### The formation energy of crystals of four elements: locating a target value

Calculations with r2SCAN in VASP are used to search 10 crystals of four elements for one with a formation energy of −2.928 eV/atom, within 0.100 eV/atom. Only one candidate is calculated at a time. The following values of the mean nearest-neighbour distance are available from earlier calculations.

| candidate | structure | mean nearest-neighbour distance (Å) |
|---|---|---|
| YSc2In2N5 | Cmcm | 2.28 |
| AlGa2AsP2 | I-4m2 | 2.39 |
| BeAg2SnSe4 | I-4 | 2.39 |
| ZrTiGe2O6 | P4/mmm | 2.10 |
| La2Zn6GeSn2 | Amm2 | 2.69 |
| MgZnCd2S4 | R3m | 2.43 |
| Nb3Al2W3C4 | P3m1 | 2.27 |
| Ca4TiRuO8 | Cmmm | 2.02 |
| LuScNb2O8 | P2 | 1.95 |
| LaYZr2O7 | Imma | 2.15 |

Earlier results for crystals of four elements show a tendency for a larger mean nearest-neighbour distance to go with a higher formation energy, and this tendency guides the search.

ZrTiGe2O6 is calculated first. The result is −2.149 eV/atom.

Since the result exceeds the target, the next candidate should have a smaller mean nearest-neighbour distance. LuScNb2O8 is chosen (1.95 Å), and −3.426 eV/atom is obtained.

A straight line through the last two results puts the target at a mean nearest-neighbour distance of about 2.01 Å. Of the remaining candidates, Ca4TiRuO8 comes nearest (2.02 Å), and it gives −2.879 eV/atom.

This result is within the tolerance of the target, so the search among the crystals is complete.